At which strain along [001] under uniaxial stress does the mean nearest-neighbour distance of Cu3Au (Cu3Au type) reach 2.6656 Å, within 0.0010 Å? Calculations with MACE-MPA-0 in MACE 0.3.16 are used to answer this. Calculations are available at 0, +0.5, +1 and +1.5 % and at no other settings.

Starting at 0 % gives a value of 2.6792 Å. Too high a value from the first run, made at the end of the available range, leaves only one direction open. The next run therefore uses +1 % and gives 2.6685 Å. Fitting a straight line to the last two runs gives an estimate of about +1.27 % for the target. With +1.5 % as the nearest available setting, the result is 2.6634 Å. Both +1 % and +1.5 %, adjacent in the list of settings, give results on opposite sides of the target of 2.6656 Å, and neither is close enough. The nearer is +1.5 %, with 2.6634 Å. Interpolating linearly between them gives about +1.28 %.